Aim: find among 14 films that contain mercury one whose ionisation energy is 5.73 eV, within 0.10 eV. Candidates are run one by one with r2SCAN in GPAW 26.7.0. The table below gives the band gap of every candidate, taken from earlier calculations.

| candidate | crystal structure | film | band gap (eV) |
|---|---|---|---|
| CdHg2Te3(11-20) | P3m1 | 4.6 Å | 1.806 |
| ZnHgTeS(11-20) | P3m1 | 4.3 Å | 2.404 |
| K4HgP2(11-20) | R-3m | 11.2 Å | 0.894 |
| KHgAs(11-20) | P6_3/mmc | 6.8 Å | 0.461 |
| ZnCdHgTe3(100) | Imm2 | 9.0 Å | 1.470 |
| HgZnTe2(11-20) | R3m | 11.1 Å | 1.269 |
| Cd5HgS6(010) | Cm | 12.6 Å | 1.626 |
| ZnHg2Te3(010) | Imm2 | 13.8 Å | 0.971 |
| CdHgS2(100) | Pca2_1 | 3.6 Å | 1.732 |
| Hg3Te2Se(100) | I-4m2 | 9.0 Å | 0.848 |
| CdHgTeS(11-20) | P3m1 | 4.4 Å | 2.162 |
| ZnHgTeSe(11-20) | P3m1 | 4.3 Å | 2.310 |
| MgCdHgTe3(010) | Imm2 | 4.6 Å | 1.996 |
| KHgS(001) | C2/m | 7.1 Å | 1.485 |

Earlier results for films that contain mercury show that those with a larger band gap mostly have a higher ionisation energy, which guides the choice here.

The calculation for Hg3Te2Se(100), the first candidate, gives 5.24 eV.

That is too low, so a crystal with a larger band gap is next: HgZnTe2(11-20), whose band gap is 1.269 eV. It gives 5.27 eV.

Below target, hence a candidate with a larger band gap: KHgS(001), with 1.485 eV, giving 3.21 eV.

Against expectation, KHgS(001) lands further from the target. Band gap is evidently not the only factor, and the search continues. Since that is too low, ZnHgTeS(11-20) is run next for its larger band gap (2.404 eV). It gives 5.97 eV.

By a linear estimate the target sits at a band gap of about 2.324 eV, so the next candidate is ZnHgTeSe(11-20), with 2.310 eV, the nearest of those left. Result: 5.88 eV.

That is too high, so a crystal with a smaller band gap is next: CdHgTeS(11-20), whose band gap is 2.162 eV. It gives 5.82 eV.

That matches the target of 5.73 eV. Search closed after six runs.